Goal: among 9 crystals that contain tin, find one whose minimum direct gap is 1.190 eV within 0.100 eV. Calculations use PBEsol in VASP 6.6.1, one crystal at a time. We already have the volume per atom of every candidate from earlier calculations. The table shows them.

| candidate | structure | volume per atom (Å³) |
|---|---|---|
| HfSnSe2S2 | C2 | 29.102 |
| Si7Ge8Sn | Pm | 22.045 |
| SiGeSn2O8 | P2/m | 10.373 |
| BaNaNbSnO6 | F-43m | 13.160 |
| ZrGe2SnO8 | P2/m | 10.963 |
| Mg4SiSnO8 | I-4 | 12.499 |
| Sn2SeS3 | Ima2 | 23.942 |
| Cd4Sn2Te3Se3 | P3m1 | 33.889 |
| Sn2CO6 | C222 | 16.391 |

Earlier results for crystals that contain tin show that a larger volume per atom mostly goes with a smaller minimum direct gap. This guides the choice.

We calculate Cd4Sn2Te3Se3 first and get 0.332 eV. Too low. Next is HfSnSe2S2, whose volume per atom is smaller, at 29.102 Å³. The result is 1.091 eV. That is the crystal we were after. The search ends.